### Finding a target band gap within crystals that contain boron

The search covers 13 crystals that contain boron. Goal: a band gap of 2.36 eV, within 0.20 eV. Each candidate is run separately with r2SCAN in GPAW. These calculations used structures already relaxed with PBEsol. For all candidates, the mean atomic mass is available beforehand:

```
candidate         mean atomic mass (u)
FeNiW4B4 (C2/m)                   89.3
Y2GaBN4 (P3m1)                    39.3
SrHfB4C4 (P4/m)                   35.7
VBO4 (I-4)                        21.0
HfRuB (P-62m)                     96.8
InBSbAs (P3m1)                    80.6
InBAsN (P3m1)                     53.6
BPSe4 (I-4)                       59.6
Na2TlBC2 (P-6m2)                  47.5
Al4GaBN6 (P3m1)                   22.7
AlGaBP3 (Imm2)                    33.4
Al6GaBN8 (Pm)                     22.2
AlBBiAs (P3m1)                    80.4
```

Earlier results for crystals that contain boron show that a higher mean atomic mass mostly goes with a smaller band gap. This guides the choice.

Starting with Na2TlBC2 gives 0.00 eV.

Below target, so Al6GaBN8 is chosen for its lower mean atomic mass of 22.2 u. It yields 4.42 eV.

A straight line through the last two results puts the target at a mean atomic mass of about 34.0 u. Closest among those left is AlGaBP3 (33.4 u), which gives 0.98 eV.

The last two points suggest, on a straight line, a mean atomic mass of about 28.9 u. With 22.7 u, Al4GaBN6 is the closest remaining choice, giving 4.09 eV.

The search ends without a match. Judging by the results so far and the rule behind the search, the wanted crystal should have a mean atomic mass between 22.7 u and 33.4 u. None of the untried candidates falls in that range. The closest result was that of AlGaBP3, at 0.98 eV.